Which of 8 crystals of space group P6_3/mmc has a shear modulus of 44 GPa, within 1 GPa? To answer this, the shear modulus of one candidate after another is calculated with PBE in Quantum ESPRESSO.

Previous calculations supply the mean nearest-neighbour distance of all candidates, as shown in the table below.

```
candidate  mean nearest-neighbour distance (Å)
ScInO3                                    2.10
MgO                                       2.03
LiAlC                                     2.20
NaNbSe2                                   2.72
GaInO3                                    2.01
SrGa2P2                                   2.59
NaNbO2                                    2.21
NaNbS2                                    2.59
```

In earlier results for crystals of space group P6_3/mmc, candidates with a larger mean nearest-neighbour distance have mostly had a lower shear modulus. This is used here to narrow the choice.

Starting with MgO, we obtain 62 GPa. The result lies above the target, so the next choice is NaNbO2, with a larger mean nearest-neighbour distance of 2.21 Å. This gives 100 GPa. The result for NaNbO2 moved away from the target, contrary to the rule of thumb, so the mean nearest-neighbour distance is evidently not all that counts. The search continues. To bring the value down toward the target, we move to a larger mean nearest-neighbour distance with NaNbSe2, whose mean nearest-neighbour distance is 2.72 Å. Its result is 38 GPa. As the result falls short of the target, we turn to a crystal with a smaller mean nearest-neighbour distance, namely SrGa2P2 (2.59 Å), which yields 44 GPa. This crystal meets the requirement, and the search is complete after four runs.